## Determination of the thickness of a film with (10-10) faces at which InP (wurtzite) attains a target surface energy

Calculations with r2SCAN in the unnamed code were used to find the thickness of a film with (10-10) faces that brings the surface energy of InP (wurtzite) to 0.631 J/m² within 0.001 J/m². The computed settings are restricted to 3.6, 7.1, 10.7 and 14.2 Å.

The search starts at 7.1 Å, with a result of 0.613 J/m². As the value is below the target and its dependence on the setting is not yet known, a further run was made at 10.7 Å, yielding 0.631 J/m². This is within the tolerance, and the search ends after two runs.